Question: at which share of Ge replaced by Si does the volume per atom of BaGe2 (I4_1/amd) reach 26.74 Å³, within 0.10 Å³? We answer this with PBEsol calculations in GPAW. Only the settings 0, 25, 50, 75 and 100 % are available for runs.

The search begins at 50 %, with a result of 26.06 Å³. The value is below the target. To find the direction, a second run is made at 25 %. The result is 26.69 Å³. The result falls within the tolerance. The search is done, with two runs in total.